To identify which of 12 crystals that contain titanium reaches a formation energy of -0.67 eV/atom within 0.07 eV/atom, the formation energy is calculated candidate by candidate with PET-OMAD-S as implemented in UPET 0.3.1.

The following table lists the candidates together with their mean nearest-neighbour distance, taken from earlier calculations.

| candidate | mean nearest-neighbour distance (Å) |
|---|---|
| ScTi6Nb (P-6m2) | 2.86 |
| Hf3Ti2NbN6 (C2/m) | 2.17 |
| ZrTiTa2Si4 (Pm) | 2.51 |
| Ti2WSi5Ge (C2) | 2.52 |
| Zr2HfTiN2 (Amm2) | 2.16 |
| TiWMo2Si8 (I-4m2) | 2.60 |
| Ti2HgN2 (P4mm) | 2.05 |
| TiWAsP (Imm2) | 2.48 |
| TiAlW2 (P4/mmm) | 2.68 |
| Hf2TiNb2N5 (I4mm) | 2.16 |
| TiAl (WC type) | 2.81 |
| TiPtSiGe (Pm) | 2.53 |

In earlier results for crystals that contain titanium, crystals with a larger mean nearest-neighbour distance were mostly found to have a higher formation energy, and this was taken into account in choosing the next candidate.

Calculation of TiAlW2 as the first candidate yields 0.07 eV/atom.

To lower the result, a crystal with a smaller mean nearest-neighbour distance is selected: TiWAsP (2.48 Å). Its calculation yields -0.72 eV/atom.

This crystal meets the target within the tolerance and is thus the one being looked for.